The question is which of 8 films that contain chlorine has an electron affinity of 1.37 eV. A tolerance of 0.09 eV is allowed. Each candidate is calculated one at a time with PBE in Quantum ESPRESSO 7.5.

The mean nearest-neighbour distances below are taken from earlier calculations, one per candidate.

```
candidate       crystal structure                     film  mean nearest-neighbour distance (Å)
TlCl(001)               rock salt                   16.3 Å                               3.1420
BaCl2(111)               fluorite                    8.5 Å                               3.1668
Cd3Cl2F4(111)                   –  10 Å, Cl at the surface                               2.4359
K2NaCl3(11-20)              P-3m1                    6.5 Å                               2.9471
Y2ClF(11-20)                  R3m                    7.4 Å                               2.4434
Na5Br4Cl(100)              I4/mmm                    4.2 Å                               2.7809
Cu2ICl(010)                Pmc2_1                   21.0 Å                               2.4259
KCl(110)                CsCl type                   10.8 Å                               3.2779
```

Among films that contain chlorine, a larger mean nearest-neighbour distance mostly goes with a smaller electron affinity. Earlier results show this. We use it to pick the next candidate. The search begins with Y2ClF(11-20). It gives 2.86 eV. The result lies above the target. So we move to a larger mean nearest-neighbour distance. K2NaCl3(11-20), with 2.9471 Å, gives 1.67 eV. The linear estimate from the last two results is a mean nearest-neighbour distance of about 3.0741 Å. The closest remaining candidate is TlCl(001), with 3.1420 Å. Its result is 2.77 eV. TlCl(001) breaks the rule of thumb. Its result moved away from the target. The mean nearest-neighbour distance does not settle the matter alone. We keep searching. Since the result is too high, the next candidate should have a larger mean nearest-neighbour distance. We choose KCl(110), with 3.2779 Å, and obtain 1.36 eV. The result meets 1.37 eV. So this crystal is the answer.